Picking one of the crystals of four elements by its formation energy

In this example we search among 13 crystals of four elements. The goal is a formation energy of −0.6285 eV/atom, within 0.0600 eV/atom. We run PBEsol calculations in GPAW, one candidate after another.

For each candidate, the mean nearest-neighbour distance has been calculated before. These values are collected below.

| candidate | structure | mean nearest-neighbour distance (Å) |
|---|---|---|
| ZnAu2SnS4 | I-42m | 2.392 |
| CaTi2PbO6 | Pmm2 | 1.964 |
| Mg3ZnCd4O8 | P1 | 2.025 |
| ScCdPS | R3m | 2.481 |
| TaRuCN | P3m1 | 2.117 |
| Zn3Be3Se5S | P3m1 | 2.280 |
| TiNbV2Se8 | Cmm2 | 2.439 |
| CoPd2PtSi4 | Pm | 2.358 |
| Cd3HgTeS3 | Cm | 2.563 |
| Cs2CuAuO4 | Amm2 | 2.134 |
| AlAgHg2S4 | I-42m | 2.372 |
| K2Be2SbAs | P-6m2 | 2.705 |
| NaGa2CdPd | P4/nmm | 2.672 |

Earlier results for crystals of four elements show a trend. Those with a larger mean nearest-neighbour distance mostly have a higher formation energy. We use this to guide our choice. Our first choice is Mg3ZnCd4O8. For it we obtain −1.6626 eV/atom. The value lies below the target. The next candidate should have a larger mean nearest-neighbour distance. CoPd2PtSi4 has 2.358 Å, and it gives −0.6475 eV/atom. The target is reached with CoPd2PtSi4. Its calculated value is −0.6475 eV/atom. We used two runs in total.